We sought the biaxial strain in the (0001) plane at which the density of FeNi (R-3m) reaches 8.79 g/cm³, within 0.01 g/cm³. The density was calculated with PBEsol in VASP 6.6.1. Only 0, +0.5, +1 and +1.5 % are available as settings for the runs.

The first run, at 0 %, gives 8.85 g/cm³. It is known that stretching a crystal usually lowers its density. The result so far was too high, so the next setting was +1 %. This gave 8.73 g/cm³. The linear estimate is +0.50 %. The nearest setting we can use is +0.5 %. It gives 8.79 g/cm³. The target was 8.79 g/cm³, and this result is within the tolerance. The search ended after three runs.

We list the runs in the table below. They appear in the order in which they were made.

```
strain (%)  density (g/cm³)
0                      8.85
1                      8.73
0.5                    8.79
```